**Finding the biaxial strain in the (001) plane that gives Sr2TiNbO6 (P4/mmm) a set strain normal to the plane**

We want the biaxial strain in the (001) plane at which the strain normal to the plane of Sr2TiNbO6 (P4/mmm) reaches 0.264 %, within 0.060 %. PET-OMat-S calculations in UPET answer this. Our data set gives results at -1, -0.5, +0.5 and +1 % only.

Run one uses +0.5 % and yields -0.298 %. Here a crystal that is stretched in a plane usually gets thinner across it. Our result is too low, so -1 % is the sensible next step. It yields 0.586 %. Fit a straight line to the last two points. It predicts the target at about -0.45 %. At -0.5 %, the nearest setting, we obtain 0.291 %. This is close enough. We end the search here.